# Biaxial strain in the (0001) plane and the minimum optical phonon frequency of GaIn2N3 (P-3m1)

Target: a minimum optical phonon frequency of 31.7 cm⁻¹ within 4.0 cm⁻¹ for GaIn2N3 (P-3m1). Variable: biaxial strain in the (0001) plane. Calculations: PBEsol, Quantum ESPRESSO. The admissible settings are 0, +1, +2 and +3 %, and no others.

At 0 %, the first run gives 106.7 cm⁻¹. Since the first run already sat at an end of the range and came out too high, every remaining candidate lies on one side of it. Next: +2 %. Result: 75.2 cm⁻¹. Not yet at the target, though moving toward it. Run at +3 %: 29.3 cm⁻¹. This is close enough to the target, and the search ends here after three runs.